## Setting the strain normal to the plane of SrGaSiH (P3m1) by varying the biaxial strain in the (10-10) plane

The question is which biaxial strain in the (10-10) plane gives SrGaSiH (P3m1) a strain normal to the plane of -1.073 %, with a tolerance of 0.100 %. PBEsol calculations in VASP 6.6.1 settle it. The choice is limited to -2.4, -1.2, +1.2 and +2.4 %, since calculations are possible at these settings and at no others.

At -1.2 %, the first calculation gives 0.549 %.
It is known that a crystal that is stretched in a plane usually gets thinner across it. Because the current value is too high, the next run used +2.4 % and obtained -1.057 %.
Since the result is within the tolerance, the search ends.